# A search through crystals that contain lanthanum for a given Fermi velocity

This search covers 8 crystals that contain lanthanum. The goal is a Fermi velocity of 5.440 ×10⁵ m/s, within 0.100 ×10⁵ m/s. Candidates are calculated one at a time with MS2 in GPAW 26.7.0. We start from known values. The table shows the mean nearest-neighbour distance of each candidate, taken from earlier calculations.

```
candidate         mean nearest-neighbour distance (Å)
LaAg (CsCl type)                                3.278
LaAg2 (P6/mmm)                                  2.941
LaGa2 (P6/mmm)                                  2.760
LaCu2 (P6/mmm)                                  2.687
LaO (rock salt)                                 2.560
LaHg (CsCl type)                                3.351
LaS (rock salt)                                 2.930
LaMg (CsCl type)                                3.412
```

For crystals that contain lanthanum, earlier results link two properties. A larger mean nearest-neighbour distance mostly comes with a lower Fermi velocity. We pick candidates with this in mind.

1. We begin with LaAg2, which gives 4.298 ×10⁵ m/s.
2. The result is below the target. The next candidate should have a smaller mean nearest-neighbour distance. We take LaCu2, whose mean nearest-neighbour distance is 2.687 Å. It gives 5.459 ×10⁵ m/s.

The value agrees with 5.440 ×10⁵ m/s within the tolerance. So this crystal is the one we wanted.